Target: an elastic constant C33 of 120 GPa, within 2 GPa, among 11 crystals of space group P3m1. Candidates are calculated sequentially with r2SCAN+rVV10 in the unnamed code.

Earlier calculations give the following values of volume per atom for the candidates.

```
candidate,volume per atom (Å³)
Bi5AsTe3Se3,31.01
Sn3TeSeS,27.65
In4Se3S,28.76
PbI2,42.40
Cd2TeSe,31.44
ZnHgSeS,23.93
PbBr2,35.12
Ga3InTeSe3,27.21
PbCl2,30.29
Al4Se3S,24.21
CdSn2Se2S,24.59
```

In earlier results for crystals of space group P3m1, crystals whose volume per atom is larger mostly have an elastic constant C33 that is lower. This trend steers the search.

The calculation for Sn3TeSeS, the first candidate, yields an elastic constant C33 of 39 GPa. The result lies below the target. We therefore move to a smaller volume per atom and try ZnHgSeS (23.93 Å³), which gives 120 GPa. This crystal meets the target of 120 GPa, which concludes the search after two runs.